Control of the lattice parameter a of CaO (rock salt) by the pressure

Using r2SCAN in the unnamed plane-wave code, we determine the pressure at which CaO (rock salt) attains a lattice parameter a of 4.799 Å, to within 0.007 Å. We compute this quantity only at 0, 4, 8 and 12 GPa.

Starting at 8 GPa, we obtain a value of 4.700 Å. Because pressure usually shortens the lattice parameters and the present value is too low, we choose 4 GPa as the next setting. It gives 4.744 Å. A linear estimate from the last two runs puts the target near -1.0 GPa, so we run at 0 GPa, the closest available setting, and obtain 4.795 Å. This result lies within the tolerance, and the search ends.